The target is a volume per atom of 15.967 Å³ for WMo3 (P2/m), with a tolerance of 0.050 Å³. The biaxial strain in the (001) plane is varied, and each setting is calculated with PBEsol in VASP 6.6.1. Only the values -3, -1.5, 0, +1.5 and +3 % can be sampled in the calculations.

The first run, at 0 %, gives 15.454 Å³.

The value so far is too low. We know that stretching a crystal usually gives it more volume. The next run therefore used +1.5 %. It gave 15.714 Å³.

The last two runs, joined by a straight line, point to about +3.0 %. At +3 %, the nearest available setting, the result is 15.986 Å³.

This value is close enough to the target. The search is complete after three runs.